Matching a desired band gap among crystals that contain aluminium

Among 9 crystals that contain aluminium, the search looks for one whose band gap comes to 1.43 eV, give or take 0.10 eV, calculating candidates one by one with PBE in GPAW 26.7.0.

Each candidate's mean nearest-neighbour distance has been calculated before, and those values are collected below.

| candidate | structure | mean nearest-neighbour distance (Å) |
|---|---|---|
| Al4CuIrRu2 | Pmmm | 2.5750 |
| TiAl3 | Cu3Au type | 2.8148 |
| Al5AsP4 | I-4 | 2.3956 |
| BaHfAl2O6 | Imm2 | 2.0072 |
| TaAlFe2 | Heusler | 2.5637 |
| CdAl2O4 | spinel | 1.9878 |
| YAl2InO6 | R32 | 1.9664 |
| AlTl2 | I4/mmm | 3.1944 |
| Al2GaIn2As5 | Cm | 2.5176 |

For crystals that contain aluminium, previous calculations show that those with a larger mean nearest-neighbour distance usually have a smaller band gap, and the search makes use of this trend. First in line is TiAl3, with a calculated band gap of 0.00 eV. The result falls short, which calls for a crystal with a smaller mean nearest-neighbour distance. The choice falls on Al5AsP4, at 2.3956 Å, and the calculation gives 1.59 eV. Joining the last two results with a straight line points to a mean nearest-neighbour distance of about 2.4378 Å. Among those still untried, Al2GaIn2As5 (2.5176 Å) is nearest, and its result is 0.38 eV. After three runs, the search ends without a match. Judging by the results gathered so far and the rule that steered the search, the crystal we are looking for should have its mean nearest-neighbour distance somewhere between 2.3956 Å and 2.5176 Å, yet none of the candidates still untried falls in that window. The nearest result came from Al5AsP4, at 1.59 eV.